The task is to find the biaxial strain in the (100) plane at which SnO2 (rutile) has an in-plane stress of -6.197 GPa, to within 0.600 GPa. The answer is sought through WC calculations in SIESTA. Calculations are available at the following settings only: -3, -1.5, +1.5 and +3 %.

At +3 %, the starting point, the result is 6.405 GPa. The value so far is too high. Since more stretching needs more tensile stress, the next setting is +1.5 %, which gives 3.293 GPa. From the last two runs, a linear estimate puts the target at about -3.1 %. At -3 %, the nearest setting to this, the result is -6.140 GPa. The result meets the target within the tolerance, and the search stops here, after three runs.

All runs are summarised in the table below, in chronological order.

```json
[
  {"strain (%)": 3, "in-plane stress (GPa)": 6.405},
  {"strain (%)": 1.5, "in-plane stress (GPa)": 3.293},
  {"strain (%)": -3, "in-plane stress (GPa)": -6.140}
]
```